### Screening of crystals of four elements for a target effective hole mass

It is to be found which of 11 crystals of four elements reaches an effective hole mass of 0.42 mₑ to within 0.10 mₑ. For this, r2SCAN calculations in VASP are run on one candidate at a time. Relaxation of the crystal structures was carried out earlier with PBEsol.

Earlier calculations provide the minimum direct gap of every candidate, as shown below.

<table>
<tr><th>candidate</th><th>structure</th><th>minimum direct gap (eV)</th></tr>
<tr><td>Cd2HgSe2S</td><td>I-4m2</td><td>0.531</td></tr>
<tr><td>AlGaSbP</td><td>R3m</td><td>0.859</td></tr>
<tr><td>Li4ScNbN4</td><td>P2/m</td><td>1.221</td></tr>
<tr><td>Cs2Ge2I3Cl3</td><td>P-4m2</td><td>0.509</td></tr>
<tr><td>ScAlInN3</td><td>P3m1</td><td>1.701</td></tr>
<tr><td>Al3Ga2BN6</td><td>Cm</td><td>3.575</td></tr>
<tr><td>LaSc2BiO6</td><td>P-3m1</td><td>2.584</td></tr>
<tr><td>NaLiNb2O6</td><td>R3</td><td>3.580</td></tr>
<tr><td>ZrHf2SiO8</td><td>I-4m2</td><td>4.901</td></tr>
<tr><td>Cs2Sn2I3Cl3</td><td>P-4m2</td><td>0.434</td></tr>
<tr><td>Mg2Zn4Te3Se3</td><td>P3m1</td><td>1.231</td></tr>
</table>

Among crystals of four elements, a larger minimum direct gap has mostly been found together with a larger effective hole mass in earlier results. The choice of the next candidate is guided by this.

A first calculation was made for ScAlInN3, giving 0.63 mₑ.

Since the result was too high, Mg2Zn4Te3Se3 was chosen next for its smaller minimum direct gap of 1.231 eV. A value of 0.35 mₑ was obtained.

This is the crystal that was looked for, and no further candidates are examined. In total, two runs were required.